Using ABINIT with PBE, we calculate the band gap of 11 crystals that contain germanium one at a time, until one reaches 1.08 eV within 0.08 eV. Below, the candidates are listed with their mean atomic mass, which we know beforehand.

```
candidate     structure  mean atomic mass (u)
GeSnTe2              Pm                   112
Sc2GeTe2Se2       I-4m2                    82
Cd2GeSnO6            R3                    51
Zn2Cd2GeSnO8       Pmm2                    48
Si3GeSnPbN8          Pm                    42
SiGeO4               C2                    27
MgCdGe2O4            Pm                    43
FeGe              P2_13                    64
Ti4Si3Ge           C2/m                    44
Zr3GeO8            Immm                    40
Ti2PdPtSiGe       P-4m2                    83
```

The choice is guided by what earlier results show for crystals that contain germanium. Within this group, a higher mean atomic mass mostly comes with a smaller band gap.

1. For SiGeO4, the first crystal we calculate, the band gap is 4.17 eV.
2. The result is above the target. We therefore choose a candidate with a higher mean atomic mass, namely Ti2PdPtSiGe at 83 u, and obtain 0.82 eV.
3. The last two results give a linear estimate. The target should lie at a mean atomic mass of about 79 u. Among those left, Sc2GeTe2Se2 is closest at 82 u. It yields 0.42 eV.
4. The result for Sc2GeTe2Se2 moved away from the target, against the rule of thumb, so the mean atomic mass is not all that counts. We continue the search. Since the value is too low, the next candidate should have a lower mean atomic mass. We take FeGe, with 64 u, which gives 0.00 eV.
5. For FeGe, the value went the wrong way, contrary to the rule of thumb. The mean atomic mass evidently does not decide everything, and the search goes on. Since the value is too low, the next candidate should have a lower mean atomic mass. We take Si3GeSnPbN8, with 42 u, which gives 1.08 eV.

The result lies within the tolerance, which makes this the crystal sought. No further candidates need to be checked.